Using the unnamed code with r2SCAN, runs at several settings were made to find the biaxial strain in the (0001) plane at which the mean nearest-neighbour distance of Y2O3 (P-3m1) is 2.281 Å, within 0.002 Å. Only the settings 0, +0.8, +1.6 and +2.4 % were available for the runs.

I started with a run at +1.6 %, which gives 2.293 Å.
It is known that stretching a crystal usually moves its atoms apart. As the current value was too high, this pointed towards +0.8 %, and that run returned 2.282 Å.
Since this result lies within the tolerance, the search was complete after two runs.